# Screening films with (001) faces by ionisation energy

This entry searches 8 films with (001) faces for one whose ionisation energy is 4.664 eV to within 0.080 eV. Candidates are calculated one after another with PBEsol, using GPAW.

Earlier calculations give the mean nearest-neighbour distance of each candidate, as listed in the table below.

```json
[
  {"candidate": "SiGeO4(001)", "crystal structure": "P-42_1m", "film": "11.1 Å", "mean nearest-neighbour distance (Å)": 1.8052},
  {"candidate": "SrInP(001)", "crystal structure": "–", "film": "9 Å, In at the surface", "mean nearest-neighbour distance (Å)": 2.6936},
  {"candidate": "ZrHfO4(001)", "crystal structure": "P2_1/c", "film": "10.7 Å", "mean nearest-neighbour distance (Å)": 2.0082},
  {"candidate": "Na3Ag2Cl5(001)", "crystal structure": "–", "film": "14 Å, Ag at the surface", "mean nearest-neighbour distance (Å)": 2.7220},
  {"candidate": "SnO2(001)", "crystal structure": "Pa-3", "film": "10.2 Å", "mean nearest-neighbour distance (Å)": 2.0333},
  {"candidate": "PbTe(001)", "crystal structure": "rock salt", "film": "19.3 Å", "mean nearest-neighbour distance (Å)": 3.0897},
  {"candidate": "Na2S(001)", "crystal structure": "Pnma", "film": "16.6 Å", "mean nearest-neighbour distance (Å)": 2.7290},
  {"candidate": "MgS(001)", "crystal structure": "rock salt", "film": "15.5 Å", "mean nearest-neighbour distance (Å)": 2.5589}
]
```

For films with (001) faces, earlier calculations indicate that where the mean nearest-neighbour distance is larger, the ionisation energy is mostly lower. This trend steers the search.

The first candidate is SiGeO4(001), with a calculated ionisation energy of 6.428 eV. To bring the result down, a crystal with a larger mean nearest-neighbour distance is needed, and SrInP(001), with a mean nearest-neighbour distance of 2.6936 Å, gives 4.707 eV. With this the result falls inside the tolerance, which identifies the crystal that was looked for.